The ionisation energy of films with (001) faces and the choice of a candidate

Which of 14 films with (001) faces has an ionisation energy of 4.365 eV, within 0.200 eV? The ionisation energy is calculated with r2SCAN in VASP 6.6.1 for one candidate at a time. Previous calculations provide the mean nearest-neighbour distance for all candidates.

| candidate | crystal structure | film | mean nearest-neighbour distance (Å) |
|---|---|---|---|
| AlAs(001) | Pa-3 | 3.5 Å | 2.39 |
| MgInBr3(001) | Pnma | 7.6 Å | 2.73 |
| InCl(001) | Cmcm | 9.0 Å | 2.80 |
| BaSe(001) | rock salt | 16.7 Å | 3.28 |
| SrTe(001) | – | 13 Å, Sr at the surface | 3.32 |
| Na3SbS4(001) | I-43m | 14.2 Å | 2.56 |
| PtSbAs(001) | P2_13 | 12.4 Å | 2.52 |
| RhSbS(001) | P2_13 | 9.0 Å | 2.40 |
| PbS(001) | rock salt | 14.8 Å | 2.84 |
| MgF2(001) | Pa-3 | 7.4 Å | 1.93 |
| TaInO4(001) | P2/c | 5.2 Å | 1.91 |
| NaBF4(001) | Cmcm | 10.4 Å | 1.55 |
| GaAs(001) | Pa-3 | 3.5 Å | 2.40 |
| TiO2(001) | P2_1/c | 5.0 Å | 1.82 |

Since earlier results for films with (001) faces mostly pair a larger mean nearest-neighbour distance with a lower ionisation energy, the candidates are chosen accordingly.

The calculation for the first candidate, TaInO4(001), yields 7.177 eV. The value exceeds the target, so the search moves to a larger mean nearest-neighbour distance, taking PbS(001) (2.84 Å). Its result is 4.444 eV. The value matches 4.365 eV within the tolerance, so this is the crystal sought.